### Finding the biaxial strain in the (0001) plane that gives Be3Cd3Se5S (P3m1) a target band gap

Goal: a band gap of 0.599 eV for Be3Cd3Se5S (P3m1), within 0.030 eV, by varying the biaxial strain in the (0001) plane. All runs use PBE in the unnamed code. Each run must use one of the following settings: -4.5, -3, -1.5 and 0 %.

Run 1 at 0 %: 0.961 eV.

The first run used an end of the available range and gave a value above the target. Only settings on one side remain, so -1.5 % is run next. It gives 0.805 eV.

The linear estimate from the last two runs is about -3.5 %. The next run uses the nearest available setting, -3 %, and gives 0.607 eV.

This meets the target 0.599 eV within the tolerance. The search ends here, after three runs.